**Locating the biaxial strain in the (0001) plane that gives ScGa2InO6 (R3) a chosen band gap**

Target: a band gap of 2.777 eV for ScGa2InO6 (R3), within 0.020 eV. The setting varied is biaxial strain in the (0001) plane, and each run uses PBE in GPAW. The geometries used were relaxed with PBEsol in advance. The available settings are limited to 0, +0.75, +1.5 and +2.25 %.

A first run at 0 % yields 2.861 eV.

An extreme setting was tried first and gave too high a value. The remaining options all lie on one side, so +1.5 % comes next: 2.657 eV.

Drawing a straight line through the last two results gives about +0.62 %, so the next run is at +0.75 %, the nearest setting. It gives 2.767 eV.

That is close enough to 2.777 eV, and the search finishes here.

Table of runs, in order of execution:

```
strain (%)  band gap (eV)
0                   2.861
1.5                 2.657
0.75                2.767
```